Finding a crystal with a chosen work function among films that contain nitrogen

Which of 13 films that contain nitrogen has a work function of 3.7 eV, within 0.1 eV? We calculate the work function with PBE in VASP 6.6.1, one candidate after another. Earlier calculations give the mean nearest-neighbour distance of each candidate, as the following table lists.

<table>
<tr><th>candidate</th><th>crystal structure</th><th>film</th><th>mean nearest-neighbour distance (Å)</th></tr>
<tr><td>ScGaInN3(100)</td><td>P2_1/m</td><td>5.6 Å</td><td>2.0230</td></tr>
<tr><td>VWN2(100)</td><td>Imm2</td><td>8.5 Å</td><td>2.0621</td></tr>
<tr><td>WN(10-10)</td><td>–</td><td>8 Å, W at the surface</td><td>1.9848</td></tr>
<tr><td>ZrN(10-10)</td><td>NiAs type</td><td>11.1 Å</td><td>2.2544</td></tr>
<tr><td>Nb3CN2(010)</td><td>Immm</td><td>6.6 Å</td><td>2.1379</td></tr>
<tr><td>TaRuN(100)</td><td>P4/nmm</td><td>6.0 Å</td><td>2.1128</td></tr>
<tr><td>TaNbN2(100)</td><td>Imm2</td><td>4.4 Å</td><td>2.1091</td></tr>
<tr><td>WMoN2(100)</td><td>Pnnm</td><td>4.9 Å</td><td>2.0820</td></tr>
<tr><td>TiMoN(100)</td><td>I-4m2</td><td>4.2 Å</td><td>2.0349</td></tr>
<tr><td>ZrHf5N6(100)</td><td>C2/m</td><td>4.8 Å</td><td>2.1683</td></tr>
<tr><td>MgRuN2(11-20)</td><td>R3m</td><td>6.5 Å</td><td>1.8999</td></tr>
<tr><td>GdYN2(001)</td><td>–</td><td>10 Å, Y at the surface</td><td>2.3439</td></tr>
<tr><td>ZrHfCN(110)</td><td>P4/mmm</td><td>6.9 Å</td><td>2.2495</td></tr>
</table>

For films that contain nitrogen, earlier results link a larger mean nearest-neighbour distance to a mostly smaller work function, and the search relies on this link. We calculate ZrN(10-10) first and obtain 3.4 eV. This is too low, so we turn to a crystal with a smaller mean nearest-neighbour distance: ZrHf5N6(100), with 2.1683 Å, which gives 3.7 eV. The result matches the target within the tolerance, which identifies this crystal as the one sought.